### Which of the crystals that contain hafnium has the wanted minimum direct gap?

The task is to find, among 12 crystals that contain hafnium, a crystal whose minimum direct gap is 2.6 eV to within 0.2 eV. I run HSE06@PBE calculations in GPAW 26.7.0 for one candidate after another. Before these calculations, I relaxed the crystal structures with PBE. As a guide, here is the known mean atomic mass of each candidate.

\begin{tabular}{lrr}
\hline
candidate & structure & mean atomic mass (u) \\
\hline
ZrHfS4 & I-4m2 & 66.33 \\
Zr3HfS8 & P-42m & 59.05 \\
Hf3GeO8 & Pmmm & 61.34 \\
Sr2ZrHfO6 & I4/m & 54.09 \\
HfWO5 & Pmn2\_1 & 63.19 \\
ZrHf3Se8 & Pmm2 & 104.87 \\
HfCd2SnO6 & R3 & 61.80 \\
HfGeSn2O8 & Cm & 51.38 \\
ZrHfS4 & P4/nbm & 66.33 \\
SrHfAl2O6 & P-3m1 & 41.61 \\
ZrHfCd2O6 & R3 & 59.05 \\
NaLaHf2O6 & I-42m & 61.49 \\
\hline
\end{tabular}

I choose the next candidate using a trend from earlier results: in crystals that contain hafnium, a higher mean atomic mass mostly comes with a smaller minimum direct gap.

I start with ZrHfS4 (I-4m2), whose minimum direct gap comes out as 2.0 eV. Too low, so the next candidate should have a lower mean atomic mass. I pick Hf3GeO8, with 61.34 u, which gives 3.1 eV. The linear estimate from the last two results is a mean atomic mass of about 63.61 u. Among the remaining crystals, HfWO5 with 63.19 u is nearest, and its result is 2.6 eV. This crystal meets the requirement, so no further candidates need to be checked.